This search determined the thickness of a film with (110) faces at which the minimum direct gap of SiS2 (I-42d) equalled 2.49 eV within 0.01 eV, using PBEsol in GPAW. The crystal structures had been relaxed beforehand with PBE. The available settings were limited to 8, 10, 12 and 14 Å, and no runs were made at other values.

The run at 10 Å came first and gave 2.46 eV.

The value lay below the target. Since a single run gave no direction, a second was made at 14 Å, giving 2.49 eV.

The target of 2.49 eV was thereby met within the tolerance, and the search ended after two runs.